# Search over strain along [1-100] under uniaxial stress for a set transverse strain in ZnAlSbTe (R3m)

Target: a transverse strain of -0.54 % for ZnAlSbTe (R3m), within 0.05 %. The setting varied is strain along [1-100] under uniaxial stress, and each run uses PBEsol in the unnamed plane-wave code. The choice of setting is confined to -2, -1, +1 and +2 %.

A first run at +1 % yields -0.26 %.

Current value: too high. As a crystal that is stretched in one direction usually shrinks across it, the search turns to +2 %, which returns -0.52 %. This is within the tolerance, so the search ends.